The search concerns 9 crystals that contain arsenic, and the goal is a basal-plane thermal expansion coefficient at 300 K of 5.73 ×10⁻⁶/K, within 0.50 ×10⁻⁶/K. With PBEsol in VASP, the candidates are calculated one at a time.

For every candidate the bulk modulus is already known from earlier calculations. The table below collects these values.

| candidate | bulk modulus (GPa) |
|---|---|
| GaInAs2 (R3m) | 60.64 |
| Al2GaAs2P (P3m1) | 76.04 |
| Al3GaAs3P (R3m) | 75.11 |
| InAs (NiAs type) | 69.62 |
| K4CdAsP (R3m) | 16.81 |
| Al2BAs3 (P3m1) | 82.25 |
| Ca2AsI (R-3m) | 33.87 |
| Ga4SbAs2P (R3m) | 65.94 |
| InBAsN (R3m) | 121.05 |

Previous results for crystals that contain arsenic indicate that a higher bulk modulus mostly comes with a smaller basal-plane thermal expansion coefficient at 300 K. Candidates are chosen with this in mind. A first calculation, for InAs, yields a basal-plane thermal expansion coefficient at 300 K of 15.85 ×10⁻⁶/K. This is too high, so a crystal with a higher bulk modulus comes next: Al2BAs3, with 82.25 GPa. It gives 5.78 ×10⁻⁶/K. Since this falls within the tolerance, the search is complete and this crystal is the answer.